Which of 8 crystals of space group Amm2 has a band gap of 4.039 eV, within 0.070 eV? We calculate the band gap with PBE0 in Quantum ESPRESSO, one candidate at a time. Before these calculations, the crystal structures had been relaxed with a different method, PBEsol.

Here is the mean atomic mass of each candidate, known before the search begins.

| candidate | mean atomic mass (u) |
|---|---|
| LiNbO3 | 29.57 |
| RbNbS3 | 54.91 |
| RbNbO3 | 45.27 |
| Zn3CdO4 | 46.57 |
| Mg3CdO4 | 31.17 |
| KNbO3 | 36.00 |
| NaNbO3 | 32.78 |
| MgZn2CdO4 | 41.43 |

Among crystals of space group Amm2, earlier results show that the band gap is mostly smaller when the mean atomic mass is higher. This guides our choice of candidate.

1. We start with NaNbO3. The calculation gives 4.162 eV.
2. We are above the target, so we go to KNbO3, whose mean atomic mass of 36.00 u is higher. This gives 4.030 eV.

This crystal matches the target closely enough, and the search is complete.